The question addressed here is which biaxial strain in the (001) plane gives Al2CuAg2 (Immm) a mean nearest-neighbour distance of 2.6370 Å, with a tolerance of 0.0020 Å. The answer is obtained from PET-MAD-S 1.6 calculations in UPET 0.3.1. Runs can be carried out at -1, -0.5, 0, +0.5 and +1 % only.

Starting at 0 %, the value obtained is 2.6489 Å. The value exceeds the target, but one run alone does not indicate the direction of change. A second calculation at +1 % gives 2.6264 Å. Fitting a straight line to the two most recent runs gives an estimate of about +0.53 %. The nearest setting that can be used is +0.5 %, where the result is 2.6373 Å. This value agrees with the target of 2.6370 Å within the tolerance, so no further run is required.